At what biaxial strain in the (100) plane does the maximum zone-centre phonon frequency without LO shift of BaTiTe2H2 (Pmm2) come to 1271 cm⁻¹, within 1 cm⁻¹? The runs below, done with PBE in VASP, answer this. Keep in mind that we can run it at 0, +0.75, +1.5 and +2.25 %, and at no other setting.

The first run was at 0 %, with a result of 1290 cm⁻¹. Next comes +0.75 %, with a result of 1280 cm⁻¹. The reason for this choice is that the first run, at an end of the available settings, gave a value that was too high, which leaves only one side open. Going by a straight line through the last two points, the target should be reached near +1.43 %. The nearest available setting, +1.5 %, gave 1270 cm⁻¹. That meets the target within the tolerance, so there was no need to go further. In all, the search used three runs.